Which of these 9 crystals of three elements reaches a formation energy of −0.28 eV/atom, to within 0.06 eV/atom? To find out, we run SevenNet-l3i5 calculations in SevenNet 0.13.0, one crystal after another. The table below lists the mean nearest-neighbour distance of each candidate, taken from earlier calculations.

```
candidate  structure  mean nearest-neighbour distance (Å)
Fe2AsP         P-6m2                                2.345
Zr2TiN3         Immm                                2.217
Bi5SbAs6          Cm                                2.719
ZnBe2Br6        C222                                2.237
NaEuZn2       P4/mmm                                3.200
HfSi2O6           C2                                1.665
Ti3MoN2         Imm2                                2.059
FeCo2Si6       P-3m1                                2.311
TiAlCu2      Heusler                                2.608
```

Previous results for crystals of three elements show formation energy mostly increasing with mean nearest-neighbour distance, so the candidates are chosen with that in mind.

1. To begin, we calculate FeCo2Si6 and obtain −0.48 eV/atom.
2. The result is below the target. Next is Fe2AsP, whose mean nearest-neighbour distance is larger at 2.345 Å, and it comes out at −0.32 eV/atom.

This is the crystal we were looking for, and the search ends here.